We ask at which pressure the lattice parameter c of W3Si4Ge2 (Cm) reaches 9.609 Å, within 0.006 Å. PBEsol calculations in VASP 6.6.1 answer this. Calculations are available only at 0, 2, 4 and 8 GPa.

The search begins at 2 GPa, with a result of 9.690 Å. The current result is too high. It is known that pressure usually shortens the lattice parameters. The search therefore moves to 8 GPa, which gives 9.607 Å. The tolerance is met, and the search ends here. An interpolation between the runs places exactly 9.609 Å at about 7.86 GPa.